Target: a lattice parameter a of 3.629 Å within 0.005 Å for VCo2Si2 (I4/mmm). Variable: share of Si replaced by Ge. Calculations: PET-OMat-S, UPET. Given: calculations can be carried out at 0, 25, 50, 75 and 100 % and at no intermediate or further setting.

The first run is at 25 % and gives 3.613 Å. The value is too low. One run does not give the direction, so a second run follows at 0 %: 3.598 Å. A straight line through the last two runs reaches the target at about 52 %. The nearest available setting is 50 %, which gives 3.638 Å. No setting meets the target. The neighbouring settings 25 % and 50 % give results on either side of 3.629 Å, but neither lies within the tolerance. The closer is 50 %, with 3.638 Å. Linear interpolation between the two results reaches the target at about 41 %.